For CuGeO2 (P4/nmm), which pressure gives a density of 5.144 g/cm³? A result within 0.020 g/cm³ counts. We find out with PBE in VASP. Only a fixed set of settings can be run: 0, 2.5, 5 and 7.5 GPa.

We start at 0 GPa. The result is 4.760 g/cm³. The last value was too low. Since pressure raises the density, the right move is toward 5 GPa. The result there is 5.075 g/cm³.

Good direction, but we need more. At 7.5 GPa the result is 5.193 g/cm³. Neither 5 GPa nor 7.5 GPa gives a result within the tolerance. These two settings sit next to each other, and 5.144 g/cm³ lies between what they give. So there is no setting left to try. The nearest result comes from 7.5 GPa: 5.193 g/cm³. Joining the two results with a straight line gives about 6.5 GPa for the target.